At which biaxial strain in the (001) plane does the maximum atomic spin moment of Mn6AlGa (Cmmm) reach 2.454 μB, within 0.007 μB? This is answered here by calculations with PBEsol in GPAW. For reference, the available settings are 0, +0.8, +1.6 and +2.4 %, and no others.

A first run is made at 0 %. The result is 2.412 μB. Since the first run already used the outermost setting and fell short, only one side of the range is left to try. With +0.8 %, the value comes out at 2.457 μB. With this, the target of 2.454 μB is reached within the tolerance, and no further runs are needed.